The aim is to find the biaxial strain in the (001) plane at which the density of HfTiGe2 (Pmma) reaches 9.07 g/cm³, within 0.01 g/cm³, using PET-OMAD-S calculations in UPET. Runs are possible only at the following settings: 0, +1, +2 and +3 %.

The search begins at 0 %, which gives 9.09 g/cm³. At present the value is too high. Physics tells us that stretching a crystal usually lowers its density, so +2 % comes next. Its result is 8.97 g/cm³. The target lies between the results at 0 % and +2 %, so the next run is at +1 %, in between. It gives 9.03 g/cm³. Neither 0 % nor +1 % is close enough, although these neighbouring settings give results on either side of 9.07 g/cm³. Of the two, 0 % is closer, at 9.09 g/cm³. A linear estimate between them reaches the target at roughly +0.3 %.

Below, the runs described in this report are given in the order in which they were performed.

| strain (%) | density (g/cm³) |
|---|---|
| 0 | 9.09 |
| 2 | 8.97 |
| 1 | 9.03 |